This search looked among 10 crystals that contain nitrogen for one with a band gap of 3.116 eV, within 0.100 eV, calculating one candidate after another with PBE in FLEUR MaX-R8.1. The structures used here came from an earlier relaxation with rev-vdW-DF2. Known values of the mean atomic mass for the candidates were as follows:

| candidate | structure | mean atomic mass (u) |
|---|---|---|
| NiBPN | P-6m2 | 29 |
| BN | Fmm2 | 12 |
| BN | P-6m2 | 12 |
| InBN2 | P-6m2 | 38 |
| BN | P6_3/mmc | 12 |
| CaInH2N | P-6m2 | 34 |
| ZnSiN2 | P-6m2 | 30 |
| ZnGeN2 | P-6m2 | 42 |
| BSbN2 | P-6m2 | 40 |
| AlB2N3 | Cm | 15 |

The choice was guided by earlier results for crystals that contain nitrogen, in which a higher mean atomic mass mostly went with a smaller band gap. For ZnGeN2, the first candidate, the band gap came out as 0.000 eV. This was too low, so a crystal with a lower mean atomic mass came next: AlB2N3, whose mean atomic mass was 15 u. It gave 3.093 eV. The crystal sought had been found, after two runs.